For AlB2PN2 (P3m1), the density depends on the biaxial strain in the (0001) plane. We look for the setting that gives 3.07 g/cm³, within 0.01 g/cm³, using r2SCAN in VASP. Not every setting can be computed. The runs are limited to -1.5, -0.75, 0, +0.75 and +1.5 %.

Our first run is at 0 %. It yields 3.11 g/cm³. Here the result is too high. Since stretching a crystal usually lowers its density, we can tell where to look rather than guess. The next run uses +1.5 %, and it yields 3.04 g/cm³.

A linear estimate from the last two runs puts the target at about +0.86 %. The closest setting we can use is +0.75 %, and it gives 3.07 g/cm³. This meets the target of 3.07 g/cm³ within the tolerance. The search took three runs.